Which of 8 crystals that contain antimony has a density of 4.309 g/cm³, within 0.050 g/cm³? The candidates are calculated one by one with SevenNet-l3i5 in SevenNet 0.13.0.

For all candidates, the mean atomic mass is available beforehand. The values are as follows.

| candidate | mean atomic mass (u) |
|---|---|
| Ba4NbSbS8 (C2/m) | 72.89 |
| Na3TaSb2O9 (P-3m1) | 42.50 |
| NbSb2PO10 (Pm) | 37.67 |
| Ga4In2Sb4AsP (Pm) | 91.79 |
| ScAlSb2 (P4/mmm) | 78.86 |
| BiSbP2O8 (Pm) | 43.39 |
| AlGa2SbAs2 (I-4m2) | 73.01 |
| In2SbP (R-3m) | 95.59 |

The choice is guided by earlier results for crystals that contain antimony, in which those with a higher mean atomic mass mostly also have a higher density. A first calculation for BiSbP2O8 yields 5.075 g/cm³. The result lies above the target. Moving to a lower mean atomic mass, the next candidate is NbSb2PO10, at 37.67 u, and it gives 4.321 g/cm³. This crystal is the one looked for, and no further candidates need to be examined.